Sought: a crystal among 11 crystals of two elements whose Fermi velocity is 3.276 ×10⁵ m/s, within 0.200 ×10⁵ m/s. The Fermi velocity is obtained with PBE in SIESTA 5.4.2, for one candidate at a time. The crystal structures had been relaxed with LDA before these calculations.

For all candidates, the mean atomic mass is known beforehand. The values are listed below.

<table>
<tr><th>candidate</th><th>structure</th><th>mean atomic mass (u)</th></tr>
<tr><td>CuPt</td><td>R-3m</td><td>129</td></tr>
<tr><td>AlRu</td><td>R-3m</td><td>64</td></tr>
<tr><td>WN</td><td>WC type</td><td>99</td></tr>
<tr><td>FeNi3</td><td>Cu3Au type</td><td>58</td></tr>
<tr><td>Ge3C</td><td>P3m1</td><td>57</td></tr>
<tr><td>NiCu3</td><td>R-3m</td><td>62</td></tr>
<tr><td>MnNi</td><td>R-3m</td><td>57</td></tr>
<tr><td>NiRu</td><td>C2/m</td><td>80</td></tr>
<tr><td>FeNi</td><td>CsCl type</td><td>57</td></tr>
<tr><td>AlAu2</td><td>I4/mmm</td><td>140</td></tr>
<tr><td>TaRe</td><td>Cmmm</td><td>184</td></tr>
</table>

A trend known from earlier results for crystals of two elements was used: a higher mean atomic mass mostly goes with a higher Fermi velocity. First, TaRe is calculated, giving a Fermi velocity of 7.102 ×10⁵ m/s. With the result too high, CuPt is taken next, as its mean atomic mass of 129 u is lower. It gives 6.554 ×10⁵ m/s. The last value lies above the target. Moving to a lower mean atomic mass, NiRu (80 u) is calculated, and 3.366 ×10⁵ m/s is obtained. The target 3.276 ×10⁵ m/s is thereby met, so this crystal was taken as the one looked for.